A survey of films that contain yttrium for a target surface energy

Calculations with UPET 0.3.1, using PET-OMAD-S, are performed candidate by candidate in order to find which of 11 films that contain yttrium has a surface energy of 0.7 J/m², within 0.1 J/m². Earlier calculations give the mean nearest-neighbour distance of each candidate, as listed in the table below.

```
candidate        crystal structure    film  mean nearest-neighbour distance (Å)
Y2AlSi2(100)                  Immm   6.1 Å                                 2.66
Y2ScGaN4(11-20)                R3m   8.2 Å                                 2.14
KYS2(11-20)                   R-3m   8.1 Å                                 2.73
YB12(001)                    Fm-3m   7.5 Å                                 1.75
YZn4Au(11-20)               P6/mmm   4.4 Å                                 2.68
NaYS2(11-20)                  R-3m   8.0 Å                                 2.64
NaYZnN2(100)                  I4mm   5.3 Å                                 1.98
YSc2InN4(100)               I4/mmm  11.6 Å                                 2.24
LuYPCl(11-20)                  R3m   7.8 Å                                 2.65
YTaC2(10-10)                  R-3m   5.6 Å                                 2.11
YScN2(110)                  P4/mmm  11.7 Å                                 2.26
```

The choice is guided by earlier results for films that contain yttrium, in which the surface energy is mostly lower where the mean nearest-neighbour distance is larger.

Starting with YScN2(110), one obtains a surface energy of 1.1 J/m².

To lower the result, a candidate with a larger mean nearest-neighbour distance is needed, and NaYS2(11-20) (2.64 Å) is calculated next, giving 0.9 J/m².

The value lies above the target, and KYS2(11-20), whose mean nearest-neighbour distance of 2.73 Å is larger, is tried next. The result is 0.7 J/m².

As the value lies within the tolerance of the target, this crystal is the one sought, found after three runs.